Screening crystals of space group Cm for a target band gap

Among 9 crystals of space group Cm, I'm looking for one whose band gap comes to 0.8 eV, within 0.2 eV. Method: B3LYP in VASP, one candidate per run. All structures come from an earlier relaxation with PBE.

Here is the known mean atomic mass for every candidate:

```
candidate,mean atomic mass (u)
MgMnSO,31.83
Ga4Sb3As,89.89
In4Sb3As,112.44
ScAl2N3,23.49
Al2InN3,35.13
Mg4Te3Se,69.87
ScAlGa4N6,36.24
YAl2N3,30.82
Al2GaN3,27.62
```

The choice leans on earlier results for crystals of space group Cm, where a higher mean atomic mass has mostly meant a smaller band gap. Starting with ScAl2N3, the calculated band gap is 5.3 eV. That's too high, so next is a crystal with a higher mean atomic mass: Ga4Sb3As, at 89.89 u. It gives 0.4 eV. The result is below the target, so the next candidate should have a lower mean atomic mass. Mg4Te3Se has 69.87 u and comes out at 3.3 eV. Nothing found after three runs. The goal was 0.8 eV, and the results point to a mean atomic mass somewhere between 69.87 u and 89.89 u. No candidate left to try sits in that range. The nearest value came from Ga4Sb3As, with 0.4 eV.